Target volume per atom for GaAs (zinc blende) through adjustment of the biaxial strain in the (001) plane

This section describes a search: at which biaxial strain in the (001) plane does the volume per atom of GaAs (zinc blende) come to 24.093 Å³, within 0.040 Å³? The calculations were done with PET-OMat-S, using UPET. Only the settings -1.5, -0.75, 0, +0.75 and +1.5 % can be computed, and the search is restricted to these values.

The first run, at 0 %, gives 23.826 Å³. The result so far is too low, and stretching a crystal usually gives it more volume. On that basis the search continues with +1.5 %, which returns 24.215 Å³. The last two points, joined by a straight line, suggest about +1.03 %. We take the nearest available setting, +0.75 %, which gives 24.019 Å³. Between the neighbouring settings +0.75 % and +1.5 % the result crosses the target of 24.093 Å³, but neither run is within the tolerance. We therefore report the closer one, +0.75 %, with 24.019 Å³. A straight line through the two results suggests the target lies at about +1.03 %.